# Tuning the maximum zone-centre phonon frequency without LO shift of TiB2 (P6/mmm) by strain along [1-100] under uniaxial stress

At which strain along [1-100] under uniaxial stress does TiB2 (P6/mmm) reach a maximum zone-centre phonon frequency without LO shift of 876 cm⁻¹, within 4 cm⁻¹? We answer this with PBEsol calculations in the unnamed code. We can run at -2.4, -1.2, 0, +1.2 and +2.4 % only.

The first run, at 0 %, gives 901 cm⁻¹.
This lies above the target. A second run at +2.4 % sets the direction and gives 878 cm⁻¹.
That is close enough to the target of 876 cm⁻¹, and the search stops here.